The question addressed here is which pressure gives Co2P (Pnma) a density of 8.03 g/cm³, to within 0.01 g/cm³. Runs are carried out with PBEsol in the unnamed plane-wave code. Runs may be carried out at -2, -1, 0, 0.3, 0.7, 1.5, 3, 5, 7.5 and 10 GPa, and at no other settings.

Starting at 0 GPa yields 8.06 g/cm³. The value so far is too high. Since pressure raises the density, the next setting lies on the side this indicates, and −2 GPa gives 8.00 g/cm³. A straight line through the last two runs reaches the target at about −1.00 GPa. The nearest available setting is −1 GPa, which gives 8.03 g/cm³. That lies within tolerance of the target of 8.03 g/cm³, and the search stops after three runs.